The question is which of 16 single layers that contain sulfur has a minimum direct gap of 1.74 eV, within 0.04 eV. The minimum direct gap is calculated with rVV10 in the unnamed plane-wave code, one candidate at a time.

The following table gives, for each candidate, the mean nearest-neighbour distance obtained in earlier calculations.

<table>
<tr><th>candidate</th><th>mean nearest-neighbour distance (Å)</th></tr>
<tr><td>Sb6Te4Se4S</td><td>2.95</td></tr>
<tr><td>GeSnSeS</td><td>2.58</td></tr>
<tr><td>SnBiSbS4</td><td>2.81</td></tr>
<tr><td>GeSnS2</td><td>2.51</td></tr>
<tr><td>Pt4SeS3O4</td><td>2.25</td></tr>
<tr><td>Sn3Se3S</td><td>2.70</td></tr>
<tr><td>W2Mo3Se7S3</td><td>2.50</td></tr>
<tr><td>PtSn2Se3S3</td><td>2.57</td></tr>
<tr><td>ZrHf2Se4S2</td><td>2.63</td></tr>
<tr><td>GeSnBi4S8</td><td>2.78</td></tr>
<tr><td>InS</td><td>2.57</td></tr>
<tr><td>ScNb2InSe4S4</td><td>2.51</td></tr>
<tr><td>ZrS3</td><td>2.37</td></tr>
<tr><td>V2Pd3S8</td><td>2.20</td></tr>
<tr><td>Pt2Sn3S10</td><td>2.51</td></tr>
<tr><td>Sn4Se7S</td><td>2.73</td></tr>
</table>

Since earlier results for single layers that contain sulfur mostly pair a larger mean nearest-neighbour distance with a smaller minimum direct gap, the search is steered accordingly.

1. The calculation for PtSn2Se3S3, taken first, yields 1.09 eV.
2. The result is too low, which points to a smaller mean nearest-neighbour distance. The next candidate is therefore Pt4SeS3O4, with a mean nearest-neighbour distance of 2.25 Å, and it gives 1.13 eV.
3. Since the result is too low, V2Pd3S8 is taken next, with its smaller mean nearest-neighbour distance of 2.20 Å. It gives 1.73 eV.

After three runs, V2Pd3S8 gives 1.73 eV and so meets the target.